The search covers 12 films that contain selenium. The goal is an ionisation energy of 5.644 eV, within 0.050 eV. One by one, candidates get a PBE calculation in VASP.

The mean nearest-neighbour distance of every candidate is already known from earlier calculations. Here they are.

```
candidate,crystal structure,film,mean nearest-neighbour distance (Å)
ZnAg2SiSe4(100),I-4,6.0 Å,2.357
BiSbTe2Se(010),Cm,4.2 Å,2.739
TlSe(101),I4/mcm,8.1 Å,2.773
KGdSeO(11-20),R3m,3.8 Å,2.467
PbSe(110),rock salt,13.1 Å,2.907
SiSe2(110),I-42d,8.5 Å,2.230
Cd3TeSe2(11-20),P3m1,4.5 Å,2.641
SnPb4Se5(11-20),R-3m,8.7 Å,2.861
Cd2SeS(11-20),–,"8 Å, Se at the surface",2.562
GaPSe4(100),I-4,12.0 Å,2.261
SnPbSeS(11-20),R3m,4.3 Å,2.695
ZnCdSeS(11-20),P3m1,6.1 Å,2.410
```

Earlier results for films that contain selenium show a pattern. Those with a larger mean nearest-neighbour distance mostly have a lower ionisation energy. This guides the choice of the next candidate.

1. First up is Cd2SeS(11-20), with an ionisation energy of 5.981 eV.
2. Too high. SnPbSeS(11-20) has a larger mean nearest-neighbour distance, namely 2.695 Å, so it comes next. It gives 4.690 eV.
3. Fitting a straight line to the last two results gives a mean nearest-neighbour distance of about 2.597 Å. So Cd3TeSe2(11-20) is next, at 2.641 Å. Its result is 5.642 eV.

This crystal is the one that was sought, and the search stops.